**Selecting a crystal from crystals of 5 elements by its volume per atom**

Among 14 crystals of 5 elements, the workflow searches for one with a volume per atom of 13.5 Å³ within 0.6 Å³. The volume per atom is obtained from PBE calculations in the unnamed plane-wave code, one candidate at a time. The following table gives the mean atomic mass of every candidate, which is known in advance.

| candidate | mean atomic mass (u) |
|---|---|
| BaNaTiBiO6 (F-43m) | 51.32 |
| Sc2AlGaB2N6 (Cm) | 24.36 |
| TiSi2GeSn2C2 (P3m1) | 54.76 |
| Ti3Co2NiSi2Ge (Pm) | 49.88 |
| Hg4Sn2TeSeS4 (Amm2) | 114.55 |
| AlInHgSe2O2 (C2) | 76.05 |
| YCd4SbS3O (Pmmm) | 77.25 |
| KSrLaTeO6 (F-43m) | 48.92 |
| Ga2InB3P3N3 (P31m) | 35.14 |
| MnFeCo2Ni2Pt2 (P4mm) | 92.02 |
| In2Tl2CdAs4Se (R3m) | 112.95 |
| Zn3Be2Te3SeS (Pm) | 70.80 |
| AlGa2In3As3P3 (P31m) | 69.05 |
| ZrHf2Si4SnO16 (Immm) | 38.97 |

The choice of candidates is guided by earlier results for crystals of 5 elements: there, a higher mean atomic mass mostly comes with a larger volume per atom.

The search begins with Sc2AlGaB2N6, which gives 10.3 Å³. The result is below the target. The search therefore moves to a crystal with a higher mean atomic mass, ZrHf2Si4SnO16 (38.97 u), which gives 10.4 Å³. Since the value is too low, a candidate with a higher mean atomic mass is chosen next. This is BaNaTiBiO6, whose mean atomic mass is 51.32 u, and its result is 13.7 Å³. That meets the target of 13.5 Å³ within the tolerance, and the search stops after three runs.